### Search over biaxial strain in the (0001) plane for a target volume per atom in BN (P6_3/mmc)

Objective: a volume per atom of 9.56 Å³ ± 0.04 Å³ for BN (P6_3/mmc), reached by adjusting the biaxial strain in the (0001) plane. Method: rVV10, run in VASP. Runs can only be made at the following settings: 0, +1.2, +2.4 and +3.6 %.

Run 1 at 0 %: 9.09 Å³. The result so far is too low, and stretching a crystal usually gives it more volume. On that basis the search continues with +1.2 %, which returns 9.33 Å³. The last two runs, joined by a straight line, point to roughly +2.4 %. Run at +2.4 %: 9.57 Å³. This is within tolerance of the target, and the search ends.